Selecting among crystals that contain indium by minimum direct gap

Calculations with PBE+D3(BJ) in VASP 6.6.1 determine the minimum direct gap of 11 crystals that contain indium, one at a time, until one comes to 1.1 eV, within 0.1 eV.

Below is the formation energy of each candidate, taken from earlier calculations.

<table>
<tr><th>candidate</th><th>structure</th><th>formation energy (eV/atom)</th></tr>
<tr><td>In4Se3S</td><td>Pmn2_1</td><td>-0.500</td></tr>
<tr><td>GaIn3S4</td><td>Cm</td><td>-0.604</td></tr>
<tr><td>InSb3S6</td><td>R3m</td><td>-0.420</td></tr>
<tr><td>InSbPN</td><td>P3m1</td><td>0.322</td></tr>
<tr><td>Ga7InTe3Se5</td><td>P3m1</td><td>-0.426</td></tr>
<tr><td>YInTe2Cl2</td><td>Pc</td><td>-1.264</td></tr>
<tr><td>GaIn3Se4</td><td>P2_1/m</td><td>-0.483</td></tr>
<tr><td>AlInSe3</td><td>Cm</td><td>-0.616</td></tr>
<tr><td>InBiSe3</td><td>P2_1/m</td><td>-0.444</td></tr>
<tr><td>LiInNCl</td><td>R3m</td><td>-0.724</td></tr>
<tr><td>AlGa2InTe4</td><td>P3m1</td><td>-0.279</td></tr>
</table>

For crystals that contain indium, earlier results link the formation energy to the minimum direct gap: where the formation energy is higher, the minimum direct gap is mostly smaller. The choice of candidates follows this.

The search starts with YInTe2Cl2, which gives 1.6 eV. The result exceeds the target. LiInNCl, whose formation energy is higher at -0.724 eV/atom, follows and gives 1.1 eV. The crystal matches the target of 1.1 eV. The search ends after two runs.